# Screening crystals that contain silicon for a target effective electron mass

Which of 9 crystals that contain silicon has an effective electron mass of 0.427 mₑ, within 0.030 mₑ? This was determined by calculating the effective electron mass of one candidate at a time in VASP 6.6.1 with SCAN. The crystal structures had been relaxed beforehand with PBEsol, a different method from the one used here.

Values of band gap known from earlier calculations are listed below for each candidate:

```
candidate           band gap (eV)
V4Co4SiGe3 (P-43m)          0.899
Si3CO8 (C2/m)               3.597
TiSi4C5 (P3m1)              1.247
TiSiC2 (R3m)                1.551
Si4Ge (R3m)                 0.761
Hf2SiGeO8 (Pm)              3.135
Zr2TiSi3O12 (P2)            4.728
SiSn3O8 (Pmm2)              1.891
Si5SnC6 (P3m1)              0.988
```

Since earlier results for crystals that contain silicon show that a larger effective electron mass is mostly found together with a larger band gap, the candidates were chosen accordingly.

1. The first candidate is TiSi4C5, for which an effective electron mass of 1.022 mₑ is obtained.
2. To bring the result down, Si4Ge was tried, having a smaller band gap of 0.761 eV. It gives 0.272 mₑ.
3. From a straight line through the two most recent results, a band gap of about 0.861 eV is expected to meet the target. V4Co4SiGe3, with 0.899 eV, is nearest among those left and yields 0.434 mₑ.

With the target of 0.427 mₑ matched within tolerance, the search ends at this crystal after three runs.